To find which of 16 films that contain zirconium comes within 0.100 eV of an ionisation energy of 5.972 eV, I ran PBEsol in Quantum ESPRESSO 7.5 for one candidate at a time.

Earlier calculations already give the mean nearest-neighbour distance of every candidate. They are listed below.

\begin{tabular}{lrrr}
\hline
candidate & crystal structure & film & mean nearest-neighbour distance (Å) \\
\hline
ZrGeO4(001) & I4\_1/a & 10.5 Å & 1.83 \\
Zr2Hf3O10(001) & – & 8 Å, Zr at the surface & 2.00 \\
ZrSO(001) & P2\_13 & 8.5 Å & 2.16 \\
BaSrZr2O6(100) & I-42m & 11.6 Å & 2.14 \\
ZrSiO4(100) & I-4m2 & 3.7 Å & 1.76 \\
ZrO2(001) & I4\_1/amd & 13.3 Å & 2.07 \\
ZrTiS4(010) & P2\_1/m & 3.7 Å & 2.31 \\
SrZrO3(001) & Pnma & 5.8 Å & 2.08 \\
MgZr2O5(001) & Cmcm & 5.2 Å & 1.94 \\
BaZrS3(100) & Pnma & 3.5 Å & 2.56 \\
Ba2ZrO4(001) & I4/mmm & 6.7 Å & 2.31 \\
ZrTiPb2O6(010) & Amm2 & 4.0 Å & 1.98 \\
ZrNF(110) & half-Heusler & 5.5 Å & 2.17 \\
ZrPtGe(110) & half-Heusler & 10.8 Å & 2.59 \\
ZrSi3O8(100) & Cmmm & 9.1 Å & 1.77 \\
ZrS2(010) & P2\_1/c & 12.7 Å & 2.47 \\
\hline
\end{tabular}

Earlier results for films that contain zirconium show that those with a larger mean nearest-neighbour distance mostly have a lower ionisation energy. I used this to choose the candidates.

ZrGeO4(001) comes first. The calculation gives 7.560 eV. Since the value is too high, the next choice is ZrNF(110), whose mean nearest-neighbour distance is larger at 2.17 Å. The result is 4.943 eV. The linear estimate from the last two results is a mean nearest-neighbour distance of about 2.04 Å. The closest remaining candidate is ZrO2(001), at 2.07 Å, giving 5.971 eV. This is the crystal I was looking for, so the search ends here.